We want the pressure at which the lattice parameter c of HfWSe2S2 (P3m1) reaches 24.47 Å, within 0.03 Å. PBE+D3(BJ) calculations in GPAW answer this. Our data set gives results at 0, 0.5, 1 and 2 GPa only.

The search starts at 0 GPa, with a result of 24.82 Å.

Physics points the way here: pressure usually shortens the lattice parameters. With the value too high, we pick 1 GPa. The result is 24.47 Å.

This meets the target of 24.47 Å. The search ends.